Identification of a crystal with a target elastic constant C11 among crystals that contain aluminium

Among 13 crystals that contain aluminium, one is to be found whose elastic constant C11 equals 173.74 GPa within a tolerance of 10.00 GPa. The candidates are calculated one after another, with MACE-MPA-0 in MACE. For each candidate, the formation energy has been calculated previously. These values are collected in the table.

\begin{tabular}{lrr}
\hline
candidate & structure & formation energy (eV/atom) \\
\hline
AlNiCuAg & P4mm & -0.189 \\
AlInSbP & P-4m2 & -0.219 \\
NbAl5Ni2 & I4/mmm & -0.524 \\
AlGa3Ag4O8 & P-3m1 & -1.550 \\
Hf3Ta3Al2C4 & P3m1 & -0.706 \\
Al8Bi3Sb3P2 & P3m1 & -0.112 \\
AlGaTlP3 & P3m1 & -0.250 \\
MgHfAl2O6 & P4/mmm & -2.788 \\
Al7Co4Cu3 & P3m1 & -0.105 \\
La2ScAlO6 & R-3 & -3.558 \\
LiCr4AlS8 & F-43m & -0.859 \\
LiAlIr4O8 & F-43m & -1.113 \\
LuScAlInO6 & R3 & -3.035 \\
\hline
\end{tabular}

The selection is guided by earlier results for crystals that contain aluminium, in which a higher formation energy mostly accompanies a lower elastic constant C11.

The first candidate is LiCr4AlS8, and its elastic constant C11 is found to be 113.63 GPa.

This is too low, so a crystal with a lower formation energy is taken next: AlGa3Ag4O8, whose formation energy is −1.550 eV/atom. It gives 229.70 GPa.

A straight-line estimate gives a formation energy of approximately −1.217 eV/atom for the target. Of the candidates left, LiAlIr4O8 lies nearest, at −1.113 eV/atom, and a value of 180.55 GPa is found.

This result is within the tolerance of the target, so the search among the crystals is complete.